### A crystal with the wanted Young's modulus among crystals of space group Amm2

Among 12 crystals of space group Amm2, I looked for one with a Young's modulus of 66 GPa, within 4 GPa, calculating one at a time with MACE-MPA-0 in MACE.

Earlier calculations already give the volume per atom of every candidate, listed below.

\begin{tabular}{lr}
\hline
candidate & volume per atom (Å³) \\
\hline
LiLa5Si4 & 27.866 \\
La2YScO6 & 15.349 \\
CsRbCa2Y2Te6 & 40.707 \\
HfTiFe2H2 & 10.154 \\
Ta3Nb3Zn4 & 16.721 \\
BaSrTa2O6 & 13.873 \\
NiIrSi & 12.872 \\
Pd5PtSi3 & 14.562 \\
Cd2Ag2AsPO8 & 13.670 \\
Ta2Co11NiMo2 & 11.889 \\
Ni5PdGe3 & 12.568 \\
MgCdS2O8 & 12.479 \\
\hline
\end{tabular}

Among crystals of space group Amm2, a larger volume per atom has mostly gone with a lower Young's modulus in earlier results. That steered which candidate I picked next.

1. First up was La2YScO6, with a result of 130 GPa.
2. To bring the value down, I chose LiLa5Si4, with a larger volume per atom of 27.866 Å³, and it gave 66 GPa.

That matches the target of 66 GPa, so the search among the crystals ended here after two runs.